This section finds the isotropic strain at which the band gap of MgO (rock salt) comes to 4.62 eV, within 0.06 eV, using calculations with PBE in the unnamed code. Calculations are available only at -3, -1.5, -0.5, 0, +1 and +2 %.

The calculation at 0 %, the first in the series, gives 4.46 eV.

The value is too low, and a single run does not tell which direction to take, so a second run follows at +1 %, giving 4.19 eV.

The last two runs, joined by a straight line, point to about -0.59 %. The nearest setting on offer is -0.5 %. It gives 4.60 eV.

The result is within the tolerance, and with that the search is complete after three runs.